This search sought the biaxial strain in its plane giving WMoSe4 (single layer) an ionisation energy of 5.44 eV, within 0.01 eV. All runs used HSE06@PBE with GPAW. The calculations used structures relaxed beforehand with r2SCAN. Runs were possible only at 0, +1, +2 and +3 %.

A first calculation at 0 % returned 5.35 eV.

Run 1, at the end of the range, fell short of the target. The search therefore continued on the one remaining side with +2 %, which gave 5.44 eV.

As this lay within the tolerance, the search stopped here, having used two runs.